Which of 10 crystals that contain hafnium has a formation energy of -0.63 eV/atom, to within 0.03 eV/atom? We calculate the formation energy for one candidate at a time, using PBE+D3(BJ) in GPAW 26.7.0.

Earlier calculations provide the following values of the mean nearest-neighbour distance for the candidates.

```
candidate   structure  mean nearest-neighbour distance (Å)
ZrHfVTe6         P3m1                               2.8141
HfSnS4           C2/m                               2.5511
Hf2VSnSe8       P-3m1                               2.6405
ZrHf2NbS8       P-3m1                               2.5262
HfTi3S8         P-3m1                               2.4325
Hf4Se3S5         P3m1                               2.5711
HfSn2Se2S4         Cm                               2.5937
Hf2VSe6          C2/m                               2.5902
HfSnTeSe3          Cm                               2.7208
ZrHfSe3S         P3m1                               2.6324
```

A helpful pattern from earlier results on crystals that contain hafnium is that a larger mean nearest-neighbour distance usually comes with a higher formation energy. We follow it when choosing.

First, ZrHfSe3S: the calculation gives -1.43 eV/atom. Since the value is too low, we look for a larger mean nearest-neighbour distance. ZrHfVTe6 has 2.8141 Å, and its result is -0.65 eV/atom. That is close enough to the target of -0.63 eV/atom, so the search ends with this crystal.